**Finding the biaxial strain in the (0001) plane at which Cd5PbSe6 (P3m1) reaches a target minimum direct gap**

Question: at which biaxial strain in the (0001) plane does the minimum direct gap of Cd5PbSe6 (P3m1) reach 0.862 eV, within 0.004 eV? Calculations with PBE in GPAW answer it. Runs are possible only at -1.2, 0, +1.2 and +2.4 %.

We start at 0 % and get 0.806 eV.

The value is too low. To learn which way it moves, we run at +1.2 % as well and obtain 0.862 eV. This lies within the tolerance, so the search ends after two runs.